Problem: from 12 crystals that contain nickel, find a crystal with a density of 5.3 g/cm³ (tolerance 0.2 g/cm³). The density is computed with PBEsol in VASP for one candidate at a time. The mean atomic mass of each candidate is known beforehand. The values are:

```
candidate      structure  mean atomic mass (u)
Co6NiRu             Pmm2                 64.17
EuNiGe3             I4mm                 85.71
Ni3Ag2Sn2             Cm                 89.89
Ti3Ni2             P-3m1                 52.20
Na5NiSO2          P4/mmm                 26.41
Lu4CoNiPt2Sb4        R3m                141.23
Al8NiCuIr2          C222                 60.21
Al5Ni4Pt          P4/mmm                 56.48
Ni3Si5As            P3m1                 43.49
Zn6Ni5Au            Pmmm                 73.56
MnFe2CoNi6Pd6       I4mm                 76.01
ScNiPt4             Cmmm                147.33
```

For crystals that contain nickel, earlier results indicate that a higher mean atomic mass mostly goes with a higher density. The search uses this relation.

1. The first candidate is MnFe2CoNi6Pd6. Its density comes out as 10.2 g/cm³.
2. The result is above the target. The next candidate should have a lower mean atomic mass, and Na5NiSO2 (mean atomic mass 26.41 u) gives 2.4 g/cm³.
3. A straight line through the last two results puts the target at a mean atomic mass of about 44.85 u. Of the remaining candidates, Ni3Si5As comes nearest (43.49 u) and gives 5.3 g/cm³.

The search ends here after three runs: this crystal meets the target.